Finding the biaxial strain in the (10-10) plane that gives ScB2 (P6/mmm) a chosen Fermi velocity

In this search, the setting that changes is the biaxial strain in the (10-10) plane, and the goal is a Fermi velocity of 6.11 ×10⁵ m/s for ScB2 (P6/mmm), within 0.01 ×10⁵ m/s. All runs use PBEsol in Elk. It helps to keep in mind that the calculations cover just -1.6, -0.8, 0, +0.8 and +1.6 %, and nothing beyond these settings.

The first run, at 0 %, gives 6.07 ×10⁵ m/s.

Since the result lies below the target and one run says nothing about the trend, a second run follows at +0.8 %. The result is 6.03 ×10⁵ m/s.

Following a straight line through the latest two runs leads to roughly −0.80 %. At −0.8 %, the closest setting, the value is 6.11 ×10⁵ m/s.

The value now falls within the accepted range around the target, so the search is complete after three runs.